This search asks which of 11 crystals with the spinel structure has a maximum zone-centre phonon frequency without LO shift of 214.11 cm⁻¹ to within 20.00 cm⁻¹. Candidates are calculated one by one with MACE-MPA-0, using MACE. Here are the mean nearest-neighbour distances of the candidates, from calculations done before.

```
candidate	mean nearest-neighbour distance (Å)
ZnFe2Se4	2.419
MgAl2O4	1.939
FeCo2S4	2.160
ZnCr2O4	2.007
FeRh2O4	2.039
MgNi2O4	1.981
Y2ZnSe4	2.636
CaFe2Se4	2.507
Al2CoO4	1.943
Cu2SnO4	2.041
LiTi2Se4	2.509
```

The choice is guided by a trend seen in earlier results for crystals with the spinel structure: a larger mean nearest-neighbour distance mostly means a lower maximum zone-centre phonon frequency without LO shift.

The first candidate is MgNi2O4, and its maximum zone-centre phonon frequency without LO shift comes out as 558.33 cm⁻¹. Since the value is too high, we move to CaFe2Se4, which has a larger mean nearest-neighbour distance (2.507 Å). The result is 232.98 cm⁻¹. The search ends here, since this crystal is the one sought.